9 crystals of space group P-31m are candidates. Target minimum direct gap: 1.981 eV, within 0.100 eV. Each is calculated in turn with r2SCAN in the unnamed plane-wave code. Earlier calculations give the volume per atom of each candidate:

```
candidate  volume per atom (Å³)
BaSb2O6                  15.832
SrTa2O6                  14.418
CaSb2O6                  13.377
SrSb2O6                  14.536
PbSb2O6                  14.719
SrBi2O6                  16.028
Li2SnF6                  10.626
ZrGe2O6                  10.453
Mg5ZnTe6                 25.918
```

Earlier results for crystals of space group P-31m show that those with a larger volume per atom mostly have a smaller minimum direct gap. This guides the choice.

CaSb2O6 first: 4.013 eV.

The result is too high, so BaSb2O6 follows, its volume per atom larger at 15.832 Å³. Result 3.925 eV.

This is too high, so a crystal with a larger volume per atom is taken next: SrBi2O6, whose volume per atom is 16.028 Å³. It gives 2.015 eV.

This crystal lies within tolerance of the target, and the search is complete.